Target: a volume per atom of 26.75 Å³ for CdGa2Se4 (I-4), within 0.04 Å³, to be reached by adjusting the biaxial strain in the plane normal to [001]. Runs use PBE in the unnamed plane-wave code. Calculations are available at -3, -2.25, -1.5, -0.75 and 0 % and at no other settings.

Run one is at −2.25 % and gives 26.42 Å³. Current result too low, and stretching a crystal usually gives it more volume, so the search moves to −1.5 %. Result: 26.62 Å³. A linear estimate from the last two runs points to about −1.01 %. The closest available setting, −0.75 %, gives 26.82 Å³. Neither −1.5 % nor −0.75 % is within the tolerance, although 26.75 Å³ falls between their results and no available setting lies between them. Best: −0.75 %, 26.82 Å³. Interpolating linearly gives about −1.01 %.

Table of these runs, chronological:

| strain (%) | volume per atom (Å³) |
|---|---|
| −2.25 | 26.42 |
| −1.5 | 26.62 |
| −0.75 | 26.82 |